The aim is to find, among 13 crystals that contain sodium, a crystal whose shear modulus is 4.8 GPa within 0.7 GPa. We use PBE in VASP 6.6.1 and calculate one candidate at a time. Earlier calculations give the formation energy for every candidate, as listed here.

| candidate | structure | formation energy (eV/atom) |
|---|---|---|
| NaLiSc2F8 | P2/m | -3.50 |
| Na6SbPS8 | P-4 | -0.82 |
| Na3In | Fm-3m | -0.05 |
| KNaGeF6 | F-43m | -2.71 |
| Na2LiSn | P6_3/mmc | -0.17 |
| Rb2Na2PBr | P4mm | -0.75 |
| NaLaBiI | P4/mmm | -1.09 |
| Cs2Na2PBr | P4mm | -0.77 |
| Na2AgAs | Cmcm | -0.39 |
| Na8SeS3 | Pm-3m | -1.07 |
| NaZrTiBiO6 | Cm | -2.47 |
| Na4I3Cl | Pm-3m | -1.45 |
| NaYS2 | R-3m | -1.87 |

Earlier results for crystals that contain sodium show that those with a higher formation energy mostly have a lower shear modulus. This guides the choice of candidates.

The search begins with NaZrTiBiO6. Its calculated shear modulus is 23.9 GPa. Too high, so we pick a higher formation energy. For Na3In, with -0.05 eV/atom, we get 4.7 GPa. This crystal is the one we were looking for.